# GaAlSb2 (P-4m2): finding the biaxial strain in the (001) plane that gives a wanted band gap

At what biaxial strain in the (001) plane does the band gap of GaAlSb2 (P-4m2) reach 0.399 eV, within 0.010 eV? Calculations with PBEsol in VASP were used to find out. Bear in mind that we can only look at 0, +0.75, +1.5 and +2.25 %, since those are the settings for which runs can be done here.

The first run, at +0.75 %, gives 0.343 eV. This falls short of the target, but a single run cannot tell which way to go. A second run at +1.5 % gives 0.274 eV. From the last two runs, a linear estimate places the target at about +0.14 %. At 0 %, the closest available setting, the result is 0.400 eV. That is close enough to the target of 0.399 eV, and the search ends.